It is to be determined at which pressure the band gap of KLiSn4Cl10 (I422) is 3.671 eV, with a tolerance of 0.009 eV. HSE06@PBE calculations in GPAW 26.7.0 are used for this. Relaxation of the crystal structures was carried out earlier with r2SCAN. Calculations can be carried out only at the following settings: 0, 1.5, 3 and 4.5 GPa.

A first run was made at 3 GPa, giving 3.618 eV. This value is too low, and from a single run the direction of the correction cannot be told, so a second run was made at 1.5 GPa. It gave 3.677 eV. The value is accepted, since it falls within the tolerance of the target. The search ends after two runs. By interpolation between the runs, a value of exactly 3.671 eV is expected at about 1.65 GPa.